**Matching the volume per atom of Na2ZnS2 (P2_1/c) to a target through the strain along [100] under uniaxial stress**

At which strain along [100] under uniaxial stress does the volume per atom of Na2ZnS2 (P2_1/c) reach 20.82 Å³, within 0.02 Å³? Calculations with WC in SIESTA 5.4.2 answer this. The calculations are limited to -4.5, -3, -1.5 and 0 %.

The run at 0 % comes first and gives 21.08 Å³. The current value is too high. Stretching a crystal usually gives it more volume, so −3 % is the next choice, and it gives 20.81 Å³.

The target, 20.82 Å³, is met within tolerance, and the search ends. Interpolation between the runs gives about −2.89 % for exactly 20.82 Å³.